**Finding the biaxial strain in the (0001) plane that gives Ru (hcp) a chosen Fermi velocity**

At what biaxial strain in the (0001) plane does the Fermi velocity of Ru (hcp) reach 7.08 ×10⁵ m/s, within 0.03 ×10⁵ m/s? We answer this with calculations using MS-PBEl in VASP. Only the following settings are available for runs: -1.6, -0.8, 0, +0.8 and +1.6 %.

The first run, at -1.6 %, gives 7.33 ×10⁵ m/s. The result at the extreme setting exceeds the target, which leaves settings on a single side. Of these, -0.8 % is the next to run, and it returns 7.21 ×10⁵ m/s. If the value changes linearly, the target lies at about +0.07 %. So we take 0 %, the nearest setting, and find 7.08 ×10⁵ m/s. This result is close enough to the target of 7.08 ×10⁵ m/s, and we stop here after three runs.